Selecting from crystals that contain cadmium by formation energy

The task: find one of 11 crystals that contain cadmium whose formation energy is −0.6051 eV/atom, within 0.0600 eV/atom. We calculate candidates one by one with WC in SIESTA.

The table below shows the volume per atom for each candidate, taken from earlier calculations.

```
candidate           volume per atom (Å³)
MgZn2CdSe4 (P-42m)                  25.3
K2ZnCdAs2 (P-6m2)                   27.7
BeCd3O4 (I-42m)                     13.2
InCdS2Cl (P2/m)                     23.5
K4CdAs2 (R-3m)                      37.6
Mg3CdSe2S2 (Pm)                     25.4
ZrHfCd2O6 (P4/mmm)                  13.6
CaCdPF (P4/nmm)                     17.8
CdHg3Se4 (P-43m)                    29.1
Cd2TeSe (P4/mmm)                    25.0
ZnCd3Se4 (P3m1)                     27.3
```

Earlier results for crystals that contain cadmium show that those with a larger volume per atom mostly have a higher formation energy. We use this to guide the choice.

Cd2TeSe goes first. It gives −0.3442 eV/atom. The result lies above the target. The next candidate needs a smaller volume per atom. We take CaCdPF (17.8 Å³) and get −1.9107 eV/atom. Fit a straight line to the last two results. The target sits at a volume per atom of about 23.8 Å³. InCdS2Cl, with 23.5 Å³, is the best match left and yields −0.6347 eV/atom. So this crystal is the one we want. The search ends.